**Finding the pressure that gives NaIn2AgS4 (C2/m) a chosen minimum direct gap**

The aim is to find the pressure at which NaIn2AgS4 (C2/m) has a minimum direct gap of 1.18 eV, within 0.01 eV. The runs were made with PW91 in FLEUR MaX-R8.1. Structural relaxation had been done earlier, with PBEsol. The choice is limited to 0, 1, 2 and 3 GPa, since these are the only settings at which runs can be made.

The result of the first run, at 0 GPa, is 1.07 eV. A result below the target from the first run, made at an extreme setting, leaves only one side of the range to explore. The search therefore moves to 1 GPa, where the value is 1.10 eV.

Following a straight line through the last two runs, the target lies near 3.7 GPa. The next run uses 3 GPa, the nearest setting, and gives 1.18 eV. The result lies within the tolerance, and the search stops here.